**Search for the biaxial strain in the (001) plane that gives Nb2AlCu (Pmmm) a target density**

At which biaxial strain in the (001) plane does Nb2AlCu (Pmmm) have a density of 7.368 g/cm³? A deviation of up to 0.010 g/cm³ is accepted. The search uses r2SCAN calculations run in VASP. Runs are possible only at the following settings: -1, 0, +1 and +2 %.

Run 1: 0 %. Result: 7.284 g/cm³.

The last result was too low. It follows from physics that stretching a crystal usually lowers its density. The search accordingly proceeds to -1 %. The run gives 7.365 g/cm³. This value is within the tolerance around the target of 7.368 g/cm³. The search is complete after two runs.